The aim is to find the biaxial strain in the (0001) plane at which Cd7SeS6 (R3m) reaches a mean nearest-neighbour distance of 2.576 Å, to within 0.001 Å. We use PW91 calculations, run in SIESTA. Calculations are only available at the following settings: -1.5, -1, -0.5 and 0 %.

We start at 0 %, which gives 2.582 Å. The value so far is too high. Since stretching a crystal usually moves its atoms apart, the next setting to try is -1 %, which gave 2.576 Å. With that, the result is within the tolerance and the search is done.